# Search over biaxial strain in the (010) plane for a wanted minimum direct gap of YTaO4 (P2_1)

It was to be found at which biaxial strain in the (010) plane the minimum direct gap of YTaO4 (P2_1) comes to 3.780 eV, within 0.006 eV. For this, calculations were run with r2SCAN in VASP. The calculations were done on structures that had previously been relaxed with PBE. The answer has to be looked for among -1, -0.5, 0, +0.5 and +1 %, since runs are possible at these settings only.

The search was started at −1 %, where 3.713 eV was obtained. Since the first run already used an extreme setting and its value came out too low, the search could only continue in one direction. The next run was made at −0.5 %, which gave 3.741 eV. By a linear estimate through the last two runs, about +0.20 % would be needed. At 0 %, the nearest setting available, 3.778 eV was obtained. The tolerance is met by this value, so the search was concluded.